One candidate at a time, PBEsol calculations in the unnamed code give the formation energy of 11 crystals of space group Fd-3m, until one reaches -0.4377 eV/atom within 0.0600 eV/atom. Previous calculations supply the following values of volume per atom:

\begin{tabular}{lr}
\hline
candidate & volume per atom (Å³) \\
\hline
SnS2 & 23.15 \\
TiW & 15.68 \\
Nb2C & 13.85 \\
Sn2Sb2O7 & 13.22 \\
VW & 14.33 \\
Al3Te4 & 27.54 \\
Si3P4 & 16.88 \\
Sc2Zr2O7 & 11.87 \\
ScInN2 & 11.86 \\
ScGaN2 & 10.28 \\
Ga3Te4 & 28.15 \\
\hline
\end{tabular}

For crystals of space group Fd-3m, previous calculations show a trend: the volume per atom and the formation energy mostly rise together. A larger volume per atom therefore suggests a higher formation energy.

We begin with Sn2Sb2O7. Its formation energy comes out as -1.4282 eV/atom.

To raise the result, we choose Si3P4, whose volume per atom of 16.88 Å³ is larger. The calculation gives -0.0530 eV/atom.

A straight line through the last two results puts the target at a volume per atom of about 15.86 Å³. Of the remaining candidates, TiW comes nearest, with 15.68 Å³, and it gives -0.0428 eV/atom.

For TiW the value went the wrong way, although the rule of thumb suggested otherwise. The volume per atom alone does not decide the outcome. Since the value exceeds the target, Nb2C follows, with a smaller volume per atom of 13.85 Å³. It yields -0.4644 eV/atom.

Its value matches the target of -0.4377 eV/atom within the tolerance, so this is the crystal the search looked for.